At what pressure does the Fermi velocity of ZrTaSiC (R3m) reach 4.30 ×10⁵ m/s, within 0.01 ×10⁵ m/s? Calculations with PBE in VASP 6.6.1 are used to answer this. Calculations are available only at 0, 4, 8 and 16 GPa.

At 8 GPa, the first run yields 4.19 ×10⁵ m/s. Being below the target, this result alone does not show which way to move. A run at 4 GPa gives 4.14 ×10⁵ m/s. The last two runs, joined by a straight line, point to about 16.8 GPa. At 16 GPa, the nearest available setting, the result is 4.30 ×10⁵ m/s. The target value 4.30 ×10⁵ m/s is reached within the tolerance, which ends the search.